The task is to find, among 9 oxygen interstitials, a crystal whose defect formation energy is 2.4 eV, with a tolerance of 0.2 eV. Each candidate is calculated in turn using PBE in VASP. Each candidate's maximum shift of a host atom, known from earlier work of this kind, is given in the table that follows.

| candidate | crystal structure | defect | max. shift of a host atom (Å) |
|---|---|---|---|
| Sc2TiSiO7 | Cm | O interstitial, cell of 34 atoms | 0.89 |
| HfGeO4 | I4_1/a | O interstitial, cell of 25 atoms | 0.87 |
| NbAl6Mo | P4/mmm | O interstitial, cell of 33 atoms | 0.15 |
| ZnCoO3 | R-3 | O interstitial, cell of 41 atoms | 0.86 |
| Mg7ZnO8 | C2/m | O interstitial, cell of 33 atoms | 0.65 |
| NbC | rock salt | O interstitial, cell of 33 atoms | 0.32 |
| InAg3 | Cu3Au type | O interstitial, cell of 33 atoms | 0.25 |
| Ta4C3 | R3m | O interstitial, cell of 29 atoms | 0.07 |
| Sn3N4 | P6_3/m | O interstitial, cell of 29 atoms | 0.58 |

Since earlier results for oxygen interstitials show the defect formation energy mostly to be higher when the maximum shift of a host atom is larger, the candidates are chosen with this in mind. The search begins with the O interstitial in InAg3, for which the calculation gives -0.6 eV. That is too low, so the next candidate is a crystal with a larger maximum shift of a host atom: the O interstitial in HfGeO4, whose maximum shift of a host atom is 0.87 Å. It gives 2.4 eV. This is the crystal that was sought, so the search stops after two runs.